This section determines, by PBEsol calculations in VASP, the strain along [001] under uniaxial stress that brings the uniaxial stress of Al4CuRu (P2_1/m) to 4.29 GPa with a tolerance of 0.40 GPa. Calculations can be run only at the following settings: -3, -1.5, +1.5 and +3 %.

At +1.5 %, the starting point, the result is 2.12 GPa. It is known that more stretching needs more tensile stress. With the present value too low, the search therefore moves to +3 %, which returns 4.39 GPa. The target is reached to within tolerance, and the search ends. Interpolation between the results puts the setting for exactly 4.29 GPa at approximately +2.93 %.